**Pressure as a handle on the mean nearest-neighbour distance of Al2PN (P3m1)**

I looked for the pressure that brings the mean nearest-neighbour distance of Al2PN (P3m1) to 1.9985 Å, within 0.0040 Å, using PBE in Quantum ESPRESSO. For reference, the setup only allows runs at 0, 5, 10, 15 and 20 GPa.

Starting at 0 GPa, the result is 2.0559 Å. The current value is too high, and pressure usually brings the atoms closer together. That makes 5 GPa the sensible next step. It gave 2.0347 Å. Going by a straight line through the previous two points, the target should be near 13.5 GPa. At 15 GPa, the nearest setting on offer, the result is 2.0003 Å. This one is inside the tolerance, which ends the search.